# Finding the right pressure for a chosen volume per atom in La2ZnNiSb4 (P-4m2)

At which pressure does the volume per atom of La2ZnNiSb4 (P-4m2) reach 21.94 Å³, within 0.10 Å³? Calculations with PBEsol in Quantum ESPRESSO 7.5 can answer this. Runs were possible at a fixed set of settings only. These were 0, 2, 4 and 8 GPa.

We start at 0 GPa. The result is 24.04 Å³. It is known that pressure lowers the volume per atom. With the value too high, the search turns to 4 GPa. The result there is 22.90 Å³. A linear estimate puts the target at roughly 7.4 GPa. We try 8 GPa, the nearest setting, and get 21.99 Å³. The value is within the tolerance. No further runs are needed.